### Finding the pressure that gives Cu (fcc) a chosen lattice parameter a

We want to know at which pressure the lattice parameter a of Cu (fcc) comes to 3.547 Å, allowing a deviation of 0.002 Å. Calculations with r2SCAN in the unnamed code give the answer. The set of allowed settings is limited to 0, 1.5, 3 and 4.5 GPa.

The search begins with a run at 3 GPa, which gives 3.556 Å.

We know that pressure usually shortens the lattice parameters. With the current value too high, this points to 4.5 GPa as the next setting, which gives 3.547 Å. Since this is close enough to 3.547 Å, the search is complete.